Goal: find the biaxial strain in the (100) plane that gives Ba4ZrHfTi2O12 (Amm2) a volume per atom of 14.286 Å³, to within 0.040 Å³. Each run is a PET-OMat-S calculation in UPET 0.3.1. The search is limited to -2, -1, 0, +1 and +2 %. Runs at other settings are not possible.

At +1 %, the first run gives 14.470 Å³. So far the result is too high. We know that stretching a crystal usually gives it more volume. This points to -1 %, which gives 14.080 Å³. The linear estimate is about +0.1 %. We use 0 %, the nearest setting, and obtain 14.271 Å³. That matches 14.286 Å³ within the tolerance, and the search is done.